This search looks for the biaxial strain in the (0001) plane that gives GaInP2 (P3m1) a mean nearest-neighbour distance of 2.391 Å, to within 0.001 Å. Each run is a PBEsol calculation in VASP. The possible settings are -1.6, -0.8, 0, +0.8 and +1.6 %. Values between them were not calculated.

The search starts at 0 %. This gives 2.405 Å.
So far the value was too high. The search moved to -0.8 % because stretching a crystal usually moves its atoms apart. This run gave 2.398 Å.
A linear estimate from the last two runs puts the target near -1.60 %. The closest setting is -1.6 %, which gives 2.391 Å.
The result lies within the tolerance. No further runs were needed.